# Setting the transverse strain of Si2Ge3Sn (P3m1) by varying the strain along [0001] under uniaxial stress

Using the unnamed code with LDA, runs at several settings were made to find the strain along [0001] under uniaxial stress at which the transverse strain of Si2Ge3Sn (P3m1) is -0.17 %, within 0.02 %. Only the settings -1, -0.5, +0.5 and +1 % were available for the runs.

The first run, at -1 %, gives 0.19 %. Physics gives a clear hint here: a crystal that is stretched in one direction usually shrinks across it. With the value too high, the next setting to try was +0.5 %, and it produced -0.09 %. According to a straight line through the last two points, the target lies at about +0.93 %. The nearest setting that can be used is +1 %, which gives -0.18 %. This is close enough to the target of -0.17 %, so the search ended after three runs.